**On the choice of pressure that gives HfRh3 (Cu3Au type) a desired density**

Calculations with PBE in CP2K are used to determine the pressure at which HfRh3 (Cu3Au type) attains a density of 13.8 g/cm³, to within 0.1 g/cm³. Runs are possible at no settings other than 0, 4, 8 and 12 GPa, so the question can be answered only to within the spacing of this set.

A first calculation at 0 GPa yields 13.2 g/cm³.

It is known that pressure raises the density. With the current value too low, this fixes the side on which the search must continue, and the run with 4 GPa returned 13.4 g/cm³.

A linear estimate from the last two results places the target at about 12.0 GPa, so the next run is made at 12 GPa, the closest setting available, and gives 13.8 g/cm³.

This lies within the tolerance, and the search ends here.